### The Young's modulus of crystals with the Heusler structure: a search for a set value

We search among 12 crystals with the Heusler structure for one with a Young's modulus of 171 GPa. A difference of 10 GPa is allowed. Each candidate is calculated in turn with PBE in SIESTA 5.4.2. We already have the mean nearest-neighbour distance for all candidates from earlier calculations. They are listed below.

| candidate | mean nearest-neighbour distance (Å) |
|---|---|
| LiMg2Pt | 2.790 |
| Li2LaGa | 2.995 |
| Li2LaCd | 3.116 |
| TiAlRu2 | 2.641 |
| Li2LaAl | 3.037 |
| Al2RhOs | 2.612 |
| AlRu2Mo | 2.653 |
| ScZn2Au | 2.767 |
| TaAlRu2 | 2.681 |
| LuMgHg2 | 3.016 |
| TiNbRu2 | 2.715 |
| TaAgRu2 | 2.734 |

For crystals with the Heusler structure, earlier results link mean nearest-neighbour distance and Young's modulus. Where the mean nearest-neighbour distance is larger, the Young's modulus is mostly lower. This helps us pick candidates.

Our first choice is ScZn2Au. The calculated Young's modulus is 108 GPa. This lies below the target. So we move to a smaller mean nearest-neighbour distance. AlRu2Mo has 2.653 Å and gives 228 GPa. Linear estimate puts the mean nearest-neighbour distance at about 2.707 Å, so TiNbRu2 (2.715 Å) is next. It gives 184 GPa. The straight line through the last two results reaches the target at a mean nearest-neighbour distance of about 2.733 Å, and TaAgRu2 (2.734 Å) is closest among those left. It gives 176 GPa. With this crystal the search is complete.